Crystals that contain zinc: screening by Young's modulus

Which of 12 crystals that contain zinc has a Young's modulus of 131.29 GPa, within 4.00 GPa? The Young's modulus is calculated with SevenNet-0 in SevenNet 0.13.0, one candidate at a time.

The following values of formation energy come from earlier calculations on the candidates.

| candidate | structure | formation energy (eV/atom) |
|---|---|---|
| Zn2SiO4 | Cmmm | −1.83 |
| ZnPdO2 | Pmna | −0.86 |
| ZnCd4O5 | R-3m | −1.08 |
| Zn3HgO4 | P3m1 | −1.12 |
| ZnSn3Te4 | Pm-3m | −0.25 |
| Mg3Zn2CdTe6 | Pm | −0.69 |
| Zn3BeS4 | P3m1 | −0.83 |
| MgZn3Cd2O6 | C222 | −1.50 |
| Zn5HgO6 | P3m1 | −1.23 |
| MgZn3Se4 | R3m | −0.85 |
| ZnGeAs2 | I-42d | −0.17 |
| HfZnO3 | R3c | −2.67 |

Among crystals that contain zinc, a higher formation energy has mostly gone with a lower Young's modulus in earlier results. The choice of the next candidate relies on this, within crystals that contain zinc only.

The first candidate is Zn5HgO6, with a Young's modulus of 80.50 GPa.

Too low: the search moves to a lower formation energy, choosing Zn2SiO4 (−1.83 eV/atom). The result is 130.60 GPa.

This crystal is the one that was looked for. No further candidates are checked.